## Shear strain between [001] and [110] as a control parameter for the mean nearest-neighbour distance of C (diamond)

Calculations with LDA in the unnamed code are used to locate the shear strain between [001] and [110] at which C (diamond) has a mean nearest-neighbour distance of 1.5154 Å, within 0.0010 Å. Calculations are available only at 0, +1.12, +2.25 and +3.38 %.

At 0 %, the starting point, the value is 1.5294 Å.
A value that is too high at the extreme setting of the range leaves only one direction open. The search continued with +1.12 % and obtained 1.5223 Å.
From a linear estimate through the last two points, the target lies at about +2.2 %. The next run therefore uses +2.25 % and gives 1.5154 Å.
This satisfies the tolerance around the target 1.5154 Å, and the search concludes after three runs.